## Determination of the uniaxial strain along x required for a target band gap in Al2O3 (corundum)

Calculations at the LDA level with the unnamed code were used to find the uniaxial strain along x for which the band gap of Al2O3 (corundum) equals 6.42 eV to within 0.03 eV. Runs can be performed only at the settings 0, +0.75, +1.5, +2.25 and +3 %, and no intermediate values are accessible.

The search was started at +2.25 %, where 6.05 eV was found. The value was too low. To establish the direction of the change, a further run was carried out at +1.5 %, which gave 6.18 eV. From a straight line through the two most recent points, the target is expected at about +0.12 %. The run at 0 %, the nearest available setting, yielded 6.43 eV. Agreement within the tolerance was thereby reached after three runs, and the search was ended.